A target minimum direct gap among crystals that contain bismuth

Among 10 crystals that contain bismuth, we look for one with a minimum direct gap of 2.78 eV within 0.07 eV. PBE calculations in Quantum ESPRESSO handle one candidate after the other.

Earlier calculations give the mean nearest-neighbour distance of each candidate, listed below.

```
candidate     structure  mean nearest-neighbour distance (Å)
Sr2TaBiO6          I4/m                                2.156
NaTi2BiO6            R3                                1.973
LiBiO3             C2/c                                2.106
RbZr2BiO6        P4/mmm                                2.245
KLi6BiO6           R-3m                                2.057
SrCuBiS3           Cmcm                                2.570
AlBiO3         P6_3/mmc                                1.983
Ba4Zn2Bi2AsP         Cm                                2.937
BiVO4          I4_1/amd                                1.841
LiSn2BiO6        P4/mmm                                2.188
```

For crystals that contain bismuth, earlier results link a larger mean nearest-neighbour distance to a smaller minimum direct gap in most cases, and the choice of the next candidate follows this trend. We start with RbZr2BiO6, whose minimum direct gap comes out as 2.56 eV. Since the value is too low, we move to a smaller mean nearest-neighbour distance and calculate Sr2TaBiO6 (2.156 Å), which yields 2.76 eV. With this result inside the tolerance, the search is complete.